# Finding the pressure at which Sb (Pm-3m) reaches the wanted lattice parameter a

We look for the pressure at which Sb (Pm-3m) has a lattice parameter a of 3.055 Å, within 0.005 Å. All runs use r2SCAN in VASP 6.6.1. The available settings are limited to 0, 2, 4, 6 and 8 GPa.

At 0 GPa, the first run gives 3.087 Å.
So far the result is too high, and pressure usually shortens the lattice parameters. The search therefore moves to 4 GPa, giving 3.027 Å.
A straight line through the last two runs reaches the target at about 2.1 GPa. The nearest available setting, 2 GPa, gives 3.054 Å.
This is close enough to the target, and the search ends after three runs.

Runs to date, in order of execution:

```
pressure (GPa)  a (Å)
0               3.087
4               3.027
2               3.054
```